Choosing the biaxial strain in its plane at which Hf2SnSe3S3 (single layer) attains a required effective electron mass

We want the biaxial strain in its plane at which Hf2SnSe3S3 (single layer) has an effective electron mass of 0.369 mₑ, within 0.004 mₑ. To find it, runs are made with r2SCAN in VASP 6.6.1. The choice of settings is limited to -3, -1.5, 0, +1.5 and +3 %, and no further values can be calculated.

A first calculation at 0 % yields 0.381 mₑ.

This is above the target. With only one result, the direction is not yet known, so a second run at -1.5 % is needed. It yields 0.367 mₑ.

At -1.5 %, with 0.367 mₑ, the target of 0.369 mₑ is met. This took two runs.